The question was which of 15 crystals that contain lanthanum comes to a band gap of 5.32 eV, within 0.20 eV. I calculated the band gap one candidate at a time with HSE06@PBE in GPAW. For the structures, I took the ones previously relaxed with PBEsol. Below is a table of the candidates with their mean atomic mass, known in advance.

| candidate | structure | mean atomic mass (u) |
|---|---|---|
| LaCl3 | P6_3/m | 61.31 |
| LaB3O6 | C2/c | 26.73 |
| RbLaTa2O7 | P4/mmm | 63.48 |
| LaLuAl2O6 | P4/nbm | 46.38 |
| La5AlO9 | P3m1 | 57.70 |
| LaYAl2O6 | P-3m1 | 37.78 |
| LaSBr | P4/nmm | 83.62 |
| LaLu2YO6 | P4/mmm | 67.38 |
| La4Se3SO2 | Pmc2_1 | 85.66 |
| La2NCl3 | Ibam | 66.36 |
| NaLaS2 | R-3m | 56.51 |
| KLaO2 | P6_3/mmc | 52.50 |
| La2TaAsO8 | Cm | 55.14 |
| KLaZr2O6 | P4/mmm | 45.64 |
| LaYO3 | P-3m1 | 55.16 |

Since earlier results for crystals that contain lanthanum show that a higher mean atomic mass mostly comes with a smaller band gap, I let this guide the choice. I started with La2TaAsO8, whose band gap came out at 3.97 eV. Since the result was below the target, I moved to LaYAl2O6, with a lower mean atomic mass of 37.78 u, and got 5.19 eV. This is therefore the crystal the search was meant to find, reached after two runs.